### Finding the pressure at which CoNi2B3 (C2/m) reaches a target lattice parameter c

Calculations with LDA in CP2K 2026.2 are used to determine the pressure at which the lattice parameter c of CoNi2B3 (C2/m) equals 8.7787 Å, within a tolerance of 0.0030 Å. Each run must use one of the following settings: 0, 1.5, 3 and 6 GPa.

The run at 0 GPa serves as a starting point and gives 8.8318 Å. It is known that pressure usually shortens the lattice parameters. With the present value too high, the search therefore continues with 3 GPa, and the result is 8.8043 Å. According to a straight line through the last two points, the target lies at roughly 5.8 GPa. At 6 GPa, the nearest available setting, the value is 8.7779 Å. This agrees with the target of 8.7787 Å within the tolerance, which concludes the search after three runs.